Looking among crystals of three elements for one with the wanted minimum direct gap

Which of these 14 crystals of three elements has a minimum direct gap of 1.76 eV, within 0.10 eV? To find out, I calculate the minimum direct gap for one candidate at a time with r2SCAN in GPAW 26.7.0. The structures used here come from an earlier relaxation with PBEsol, not with the method used for these values.

For every candidate the mean atomic mass is already available, as shown in the following table.

| candidate | mean atomic mass (u) |
|---|---|
| RbNbO3 (P4mm) | 45.27 |
| Cd8Te3Se5 (P3m1) | 104.81 |
| LiPF6 (R-3) | 18.99 |
| YScN2 (P4/mmm) | 40.47 |
| GaInP2 (P-4m2) | 61.62 |
| Ti2N2O (Cmc2_1) | 27.95 |
| TiTeO4 (Cmmm) | 39.91 |
| TaSbO5 (Pmc2_1) | 54.67 |
| SrMgS2 (R-3m) | 44.01 |
| YGaN2 (Cm) | 46.66 |
| Ga5InP6 (Pmm2) | 54.11 |
| AlGa3O6 (Cm) | 33.21 |
| NaRhO2 (R-3m) | 39.47 |
| Zn2SiO4 (spinel) | 31.83 |

For crystals of three elements, earlier results suggest that the mean atomic mass and the minimum direct gap mostly move in opposite directions: a higher mean atomic mass tends to mean a smaller minimum direct gap. I chose the candidates with this in mind.

First came RbNbO3. Its minimum direct gap came out at 3.13 eV. The value is too high, so the next choice was GaInP2, whose mean atomic mass is higher at 61.62 u. It came out at 1.44 eV. Drawing a straight line through the last two results, the target should lie near a mean atomic mass of 58.52 u. The closest remaining candidate is TaSbO5 (54.67 u), which gave 1.46 eV. Since the result is below the target, I moved to a lower mean atomic mass and took Ga5InP6 (54.11 u), which gave 1.78 eV. With 1.78 eV, Ga5InP6 meets the target of 1.76 eV. In all, this took four runs.